The aim is to find the biaxial strain in the (110) plane at which TaNbCu6Te8 (P-42m) has a density of 6.772 g/cm³, to within 0.020 g/cm³. The runs use PBEsol in GPAW. We can only run the calculations at -1.6, -0.8, 0, +0.8 and +1.6 %.

The search opens with a run at 0 %, which gives 6.920 g/cm³. Our value is too high, and stretching a crystal usually lowers its density. The search therefore moves to +0.8 %, where we get 6.842 g/cm³.

The linear estimate from the last two runs puts the target near +1.52 %. We run at +1.6 %, the closest setting available, and get 6.764 g/cm³. This is within the tolerance, so the search ends here.